At which number of layers does the band gap of AlCl3 (C2/m) reach 5.62 eV, within 0.02 eV? We answer this with PBE+rVV10L calculations in VASP. We take the structures from an earlier relaxation with r2SCAN+D3(BJ). We can run the calculations only at 1, 2, 3 and 4 layers.

At 4 layers, the first calculation yields 5.25 eV. We begin at the edge of the range and get a value that is too low. This leaves one direction open, so we continue with 3 layers and obtain 5.29 eV. We keep going the same way and try 2 layers, which gives 5.38 eV. The direction is right but the step falls short. A run at 1 layer gives 5.61 eV. That is within the tolerance, so no further runs are needed.

The table gives the full list of runs in the order in which they were made.

| layers | band gap (eV) |
|---|---|
| 4 | 5.25 |
| 3 | 5.29 |
| 2 | 5.38 |
| 1 | 5.61 |